Which biaxial strain in the (0001) plane brings the mean nearest-neighbour distance of GaInP2 (P3m1) to its target value

At what biaxial strain in the (0001) plane does the mean nearest-neighbour distance of GaInP2 (P3m1) come to 2.3920 Å, within 0.0020 Å? To answer this, we ran calculations with r2SCAN in VASP 6.6.1 at a sequence of settings. Only the settings -2.4, -1.2, 0, +1.2 and +2.4 % were available for runs, and no values between them have been computed.

We began at +1.2 % and obtained 2.4240 Å.
Since stretching a crystal usually moves its atoms apart, and the value found so far was too high, the search shifted to 0 %, where the result was 2.4128 Å.
From a linear estimate based on the last two runs we expected the target at about -2.2 %, so we ran at -2.4 %, the closest setting available, and obtained 2.3907 Å.
That is close enough to the target of 2.3920 Å, and no further runs were needed.